Runs with PBEsol in VASP determine at which biaxial strain in the (11-20) plane the volume per atom of LiNbO3 (R-3c) comes to 10.357 Å³, within 0.010 Å³. The available settings are limited to -1.5, -1, -0.5 and 0 %.

Starting at -1 % gives 10.431 Å³. The value so far is too high. Since stretching a crystal usually gives it more volume, the next run uses -1.5 %, which gives 10.358 Å³. This is within the tolerance. The search is complete after two runs.